**A crystal with a chosen density among crystals that contain molybdenum**

Which of 12 crystals that contain molybdenum has a density of 5.33 g/cm³, within 0.20 g/cm³? Each candidate is calculated in turn. The calculations use r2SCAN in GPAW.

For all candidates, the mean atomic mass is known in advance. The values follow.

| candidate | mean atomic mass (u) |
|---|---|
| TaAl2W3Mo2 (C2) | 122.3 |
| Mo6C5 (C2/m) | 57.8 |
| Ba3SrCa2Mo2O12 (P-4m2) | 48.2 |
| AlIrMo6 (Pm-3) | 99.4 |
| Ga6Mo (Fm-3m) | 73.5 |
| TaMo7N8 (P3m1) | 60.3 |
| Ni3Mo (Pmmn) | 68.0 |
| NbMo (Cmm2) | 94.4 |
| NbMoO5 (I4mm) | 38.4 |
| NbMoS3 (P2_1/m) | 57.0 |
| Al7Pt3WMo (P312) | 87.8 |
| TaMoC2 (P4/mmm) | 75.2 |

Earlier results for crystals that contain molybdenum show a trend. Those with a higher mean atomic mass mostly have a higher density. This guides the choice. The rule applies only to crystals that contain molybdenum.

The opening candidate is AlIrMo6, with a result of 10.80 g/cm³.

Too high. The next pick is Ba3SrCa2Mo2O12, whose mean atomic mass is lower, at 48.2 u. The result is 5.47 g/cm³.

It matches the target of 5.33 g/cm³. The search stops after two runs.